# A crystal with a chosen elastic constant C12 from among crystals of three elements

We search 12 crystals of three elements for one with an elastic constant C12 of 93 GPa (to within 4 GPa), calculating candidates one by one with MACE-MPA-0 in MACE 0.3.16. We start from the mean nearest-neighbour distance of the candidates, as found in earlier calculations.

```json
[
  {"candidate": "CrFeNi2", "structure": "P4mm", "mean nearest-neighbour distance (Å)": 2.4647},
  {"candidate": "Al4CuRh", "structure": "P4/mmm", "mean nearest-neighbour distance (Å)": 2.5322},
  {"candidate": "Ca5S4O", "structure": "I4/mmm", "mean nearest-neighbour distance (Å)": 2.6478},
  {"candidate": "Fe4Co3Ni", "structure": "Im-3m", "mean nearest-neighbour distance (Å)": 2.4750},
  {"candidate": "Al2NiAg", "structure": "R3m", "mean nearest-neighbour distance (Å)": 2.5904},
  {"candidate": "Al2CoCu3", "structure": "P4mm", "mean nearest-neighbour distance (Å)": 2.4897},
  {"candidate": "AlIn3O6", "structure": "R3", "mean nearest-neighbour distance (Å)": 2.0124},
  {"candidate": "SrSi2Ge2", "structure": "P-3m1", "mean nearest-neighbour distance (Å)": 2.6052},
  {"candidate": "NaAgS", "structure": "I4/mmm", "mean nearest-neighbour distance (Å)": 2.4972},
  {"candidate": "CaPbSe2", "structure": "R-3m", "mean nearest-neighbour distance (Å)": 3.0258},
  {"candidate": "AlAgGe", "structure": "half-Heusler", "mean nearest-neighbour distance (Å)": 2.6838},
  {"candidate": "Mg5Te4Se", "structure": "R3m", "mean nearest-neighbour distance (Å)": 2.7441}
]
```

Among crystals of three elements, a larger mean nearest-neighbour distance has mostly gone with a lower elastic constant C12 in earlier results. We use this to pick candidates. Al2NiAg comes first, and its elastic constant C12 is 84 GPa. Since the value falls short, we try Al4CuRh, whose mean nearest-neighbour distance is smaller at 2.5322 Å. It gives 42 GPa. Against expectation, Al4CuRh moved the result away from the target. The mean nearest-neighbour distance is clearly only part of the picture, and we continue. Since the value falls short, we try CrFeNi2, whose mean nearest-neighbour distance is smaller at 2.4647 Å. It gives 95 GPa. This crystal fits the search, and no further candidates need to be checked.